Searching among crystals that contain gallium for a crystal with a prescribed band gap

The aim of this numerical experiment is to find, among 11 crystals that contain gallium, one whose band gap is 0.991 eV within 0.040 eV. The band gap is calculated with LDA in SIESTA, one candidate at a time. All calculations start from crystal structures that had been relaxed beforehand with PBE+D3(BJ).

Already available for every candidate is the mean atomic mass, listed in the following table.

| candidate | structure | mean atomic mass (u) |
|---|---|---|
| Ga3InSe2S2 | P3m1 | 68 |
| Ga2In2TeSe3 | P3m1 | 92 |
| Ga2Au2TeSe3 | P3m1 | 112 |
| Al2Ga2Se3S | P3m1 | 58 |
| Ga2SeS | P3m1 | 63 |
| AlGa3Te2Se2 | Cm | 81 |
| GaIn3S4 | P3m1 | 68 |
| GaGeSnSb3Te8 | Pm | 118 |
| AlGaTeSe | Pm | 76 |
| GaInTeSe | P3m1 | 98 |
| GaInSe2 | P-3m1 | 86 |

In earlier results for crystals that contain gallium, those with a higher mean atomic mass have mostly shown a smaller band gap, and the selection of candidates relies on this. For GaGeSnSb3Te8, with which the search opens, the result is 0.000 eV. This is too low, so the next candidate should have a lower mean atomic mass. We choose Ga3InSe2S2, whose mean atomic mass is 68 u, and obtain 0.758 eV. Because the last result is too low, we move to Al2Ga2Se3S, whose mean atomic mass of 58 u is lower. The calculation yields 1.015 eV. The crystal therefore matches the target within the tolerance and is the one the search was looking for.